Calculations with VASP at the r2SCAN+rVV10 level were carried out candidate by candidate to find which of 14 crystals that contain chlorine has a mean nearest-neighbour distance of 2.991 Å within 0.030 Å. For every candidate, the mean atomic mass was available beforehand and is given below.

```
candidate         mean atomic mass (u)
LiCl (I4/mmm)                    21.20
ReTe2Cl12 (P-1)                  57.79
LiYPCl (R3m)                     40.57
PdBrCl (R3m)                     73.92
ZrTiN2Cl2 (Pmm2)                 39.67
CrClO (Pmmn)                     34.48
ScInAsCl (R3m)                   67.54
InAgAsCl (P3m1)                  83.27
Mg3ICl5 (P31m)                   41.90
SCl6 (Im-3m)                     34.97
VCl3 (R-3)                       39.32
CoCl2 (fluorite)                 43.28
BiTeCl (P6_3mc)                 124.01
SnCl2 (fluorite)                 63.20
```

Earlier results for crystals that contain chlorine show that those with a higher mean atomic mass mostly have a larger mean nearest-neighbour distance. This guides the choice among the candidates. The first candidate is LiCl, with a calculated mean nearest-neighbour distance of 2.445 Å. Since the result falls short of the target, we moved to a higher mean atomic mass and calculated PdBrCl (73.92 u), obtaining 2.557 Å. With the result below the target, we turned to BiTeCl, whose mean atomic mass of 124.01 u is higher, and found 2.988 Å. With this result, the search has found the crystal it was looking for, after three runs.